# A beginner's guide to choosing among crystals that contain arsenic by minimum direct gap

Which of 12 crystals that contain arsenic has a minimum direct gap of 1.54 eV, within 0.08 eV? We calculate the minimum direct gap with HSEsol in VASP, one candidate at a time. The structures used here were relaxed beforehand with PBEsol, another method.

Before starting, it helps to list what we already know: the mean atomic mass of every candidate.

```
candidate,structure,mean atomic mass (u)
MgCdAsCl,P-6m2,62
FeAs2,Pnnm,69
Al3In2As2P3,R3m,55
Ga5BAs6,P3m1,67
Y2AsPO8,I-42d,34
AlGa3InAs5,Imm2,73
Ga6SbAsP4,Pm,62
Ga2AsP,P3m1,61
LiCdAs,half-Heusler,65
AlIn2Sb2As,P3m1,96
MgAs2O6,P4_2/mnm,30
Ga2AsP,Pmn2_1,61
```

Among crystals that contain arsenic, earlier results show that the minimum direct gap is mostly smaller when the mean atomic mass is higher. This guides our choice of candidate. We start with AlIn2Sb2As. The calculation gives 0.17 eV. Since the value falls short, we look for a lower mean atomic mass. AlGa3InAs5 has 73 u, and its result is 1.22 eV. We are below the target, so we go to Ga5BAs6, whose mean atomic mass of 67 u is lower. This gives 0.49 eV. For Ga5BAs6 the value went the wrong way, which the rule of thumb did not predict. This shows the mean atomic mass is only part of the story, and the search continues. To bring the value up toward the target, we try Al3In2As2P3, with a lower mean atomic mass of 55 u. The result is 2.25 eV. We are above the target, so we go to MgCdAsCl, whose mean atomic mass of 62 u is higher. This gives 0.49 eV. The result is below the target. Following the rule of thumb, we move to a lower mean atomic mass and choose Ga2AsP (P3m1) (61 u), which gives 1.53 eV. This is within the tolerance of the target, so this crystal is the one we were looking for.